## Adjustment of biaxial strain in the (0001) plane to obtain a prescribed minimum optical phonon frequency for ZrHfC2 (R-3m)

This section describes a search for the biaxial strain in the (0001) plane that brings the minimum optical phonon frequency of ZrHfC2 (R-3m) to 133.98 cm⁻¹, with a tolerance of 0.40 cm⁻¹. All runs use PET-MAD-S 1.6 in UPET 0.3.1. Calculations can be performed only at -2, -1, 0, +1 and +2 %.

Starting at 0 %, the first result is 137.69 cm⁻¹. The result is too high, and one run does not show which way the setting should be changed. A second run is therefore made at −1 %, giving 139.76 cm⁻¹.

From a linear estimate based on the last two results, the target is expected near +1.8 %. The closest setting that can be used is +2 %, where 133.78 cm⁻¹ is obtained. The target is thereby met within the tolerance, so no further runs are made.